Let's find the biaxial strain in the (0001) plane at which the volume per atom of In2PN (R3m) hits 20.84 Å³, within 0.04 Å³. We use SIESTA with WC for each run. Keep in mind that runs are possible only at -1, 0, +1 and +2 %, and at no other setting.

We begin at 0 %, which gives 20.57 Å³. The value so far is too low. We know that stretching a crystal usually gives it more volume, so the next setting should be on the side this points to. That is +1 %, and it gives 20.86 Å³. This is close enough to 20.84 Å³, and we can stop after two runs.